The goal: among 9 films that contain tellurium, find an electron affinity of 4.283 eV. Within 0.020 eV is fine. The electron affinity comes from LDA, run in PySCF, candidate by candidate. One thing to know: the crystal structures came from an earlier relaxation with PBE. First, the band gap of each candidate. These come from earlier calculations.

| candidate | crystal structure | film | band gap (eV) |
|---|---|---|---|
| CdTe(10-10) | wurtzite | 12.1 Å | 1.1 |
| Pb3Te2Se(10-10) | P-3m1 | 7.9 Å | 0.5 |
| TlMo3Te3(0001) | P6_3/m | 9.2 Å | 0.2 |
| GeSn4Te4Se(11-20) | R3m | 8.8 Å | 0.6 |
| PbTe(001) | rock salt | 13.1 Å | 1.0 |
| Ge2SnTe2S(010) | Cm | 6.3 Å | 0.6 |
| Li4In2Te3(111) | – | 11 Å, In at the surface | 1.6 |
| Ge2SnTe3(010) | Cm | 8.6 Å | 0.7 |
| Pb2TeS(11-20) | R-3m | 8.9 Å | 1.1 |

In films that contain tellurium, earlier results link the two the other way round. A larger band gap mostly means a smaller electron affinity. We let that steer the choice. Let's begin with Li4In2Te3(111). We get 2.989 eV. That's below the target. We go for a smaller band gap: Pb3Te2Se(10-10), with 0.5 eV. Result: 4.394 eV. Too high. So next we want a larger band gap. That's GeSn4Te4Se(11-20), at 0.6 eV. It gives 4.291 eV. This crystal fits. The search ends here.